I look for the strain along [1-100] under uniaxial stress at which the minimum direct gap of Ga2O3 (R-3c) comes to 2.74 eV, within 0.02 eV, using PBEsol in VASP. Only the settings 0, +1.5, +3 and +4.5 % can be calculated here.

The first run, at 0 %, gives 2.93 eV. At the extreme setting used first, the computed value is too high. The remaining settings lie on a single side, and +1.5 % is taken next. It gives 2.83 eV. A straight line through the last two runs reaches the target at about +2.8 %. The nearest available setting is +3 %, which gives 2.73 eV. With this, the search is done. The result is within the tolerance, and it took three runs.